Which of 9 crystals of space group I-4 that contain tellurium has a band gap of 0.943 eV, within 0.040 eV? The band gap is calculated with PBEsol in FLEUR, one candidate at a time. The mean atomic mass of each candidate is already known and is listed in the table below.

| candidate | mean atomic mass (u) |
|---|---|
| In2CdTe4 | 121.8 |
| ZnGaInTe4 | 108.6 |
| GaInCu2Te4 | 102.8 |
| Al2HgTe4 | 109.3 |
| ZnAl2Te4 | 90.0 |
| GaInAg2Te4 | 113.8 |
| Ag2SnPbTe4 | 131.5 |
| ZnGa2Te4 | 102.2 |
| ZnIn2Te4 | 115.1 |

To choose among the candidates, we use what earlier results for crystals of space group I-4 that contain tellurium show: a higher mean atomic mass mostly comes with a smaller band gap.

The first calculation, for ZnIn2Te4, gives a band gap of 0.864 eV.

Because this is too low, we try GaInAg2Te4, which has a lower mean atomic mass (113.8 u), and obtain 0.191 eV.

With GaInAg2Te4 the value moved away from the target. The mean atomic mass is a useful guide but not a complete one, so we continue. Since the result lies below the target, we turn to a crystal with a lower mean atomic mass. This is ZnAl2Te4, at 90.0 u, and it gives 1.555 eV.

The last two points, on a straight line, reach the target at a mean atomic mass near 100.7 u. The nearest candidate still untried is ZnGa2Te4 (102.2 u), which gives 0.939 eV.

With this result the search is complete, and this is the crystal that was looked for.